## How to search films with (101) faces for a target surface energy

Our goal is a crystal with a surface energy of 0.757 J/m², within 0.080 J/m², chosen from 10 films with (101) faces. The calculations use PBEsol in SIESTA, and we run them for one candidate at a time. For each candidate, the mean nearest-neighbour distance is already known from earlier calculations. The table that follows lists them.

| candidate | crystal structure | film | mean nearest-neighbour distance (Å) |
|---|---|---|---|
| PdPb2(101) | I4/mcm | 4.4 Å | 2.8005 |
| BaZn2As2(101) | I4/mmm | 11.7 Å | 2.6734 |
| PtO(101) | P4_2/mmc | 8.0 Å | 2.0028 |
| TiCu(101) | P4/nmm | 8.3 Å | 2.5366 |
| Ba2Mg(101) | I4/mcm | 5.6 Å | 3.4591 |
| FeNi(101) | P4/mmm | 12.1 Å | 2.4433 |
| CuO(101) | P4_2/mmc | 10.3 Å | 1.8822 |
| Cr2In(101) | I4/mmm | 8.6 Å | 2.3725 |
| BaRh2As2(101) | I4/mmm | 11.5 Å | 2.5853 |
| KFe2As2(101) | I4/mmm | 7.1 Å | 2.5111 |

Let us use what is already known about films with (101) faces. For these crystals, earlier results show that a larger mean nearest-neighbour distance mostly comes with a lower surface energy, and this helps us decide which candidate to try. We start with Cr2In(101), whose surface energy comes out as 2.043 J/m². The result is above the target. Moving to a larger mean nearest-neighbour distance leads to PdPb2(101), whose mean nearest-neighbour distance is 2.8005 Å. The calculation gives 0.728 J/m². The calculation for PdPb2(101) gives 0.728 J/m², which is close enough to 0.757 J/m². We are done after two runs.